## Mean nearest-neighbour distance of NbWSe2S2 (single layer) as a function of biaxial strain in its plane

At what biaxial strain in its plane is the mean nearest-neighbour distance of NbWSe2S2 (single layer) equal to 2.456 Å, within 0.001 Å? PBEsol calculations in VASP give the answer. The available settings are -1.5, -0.75, 0, +0.75 and +1.5 %, and no others can be run.

A run at 0 % yields 2.452 Å. The current value is too low. It is known that stretching a crystal usually moves its atoms apart. This points to +0.75 %, and the run there gives 2.456 Å. Close enough to the target. Search finished after two runs.